Among crystals of space group P4/mmm that contain platinum, a crystal with the wanted bulk modulus

We search 12 crystals of space group P4/mmm that contain platinum for a bulk modulus of 200.18 GPa, within 10.00 GPa, and calculate the bulk modulus for one candidate at a time with PBEsol in VASP. Earlier calculations supply the formation energy for all candidates, and I list them here.

| candidate | formation energy (eV/atom) |
|---|---|
| NiPt2Re | 0.1103 |
| Co2PtSi3 | −0.4236 |
| CdPtS2 | −0.1973 |
| K2PtI4 | −1.0489 |
| NbPtMo2 | −0.1706 |
| TaPt | −0.6656 |
| PtRh | −0.0170 |
| MgPt2W | −0.5097 |
| CuAgPt2 | 0.0188 |
| Mn2NiPt | −0.0940 |
| K2PtBr4 | −1.2335 |
| K2PtCl4 | −1.3751 |

The choice follows a trend from earlier results. In crystals of space group P4/mmm that contain platinum, the bulk modulus is mostly higher when the formation energy is higher.

We start with NiPt2Re, whose bulk modulus comes out at 308.02 GPa. This is above the target, so we pick a crystal with a lower formation energy next: Co2PtSi3, with a formation energy of −0.4236 eV/atom. It gives 221.92 GPa. The last two results suggest, by a straight line, a formation energy of about −0.5584 eV/atom for the target. Among the candidates left, MgPt2W (−0.5097 eV/atom) is nearest, and its result is 196.71 GPa. This matches 200.18 GPa within the tolerance, so the search ends here after three runs.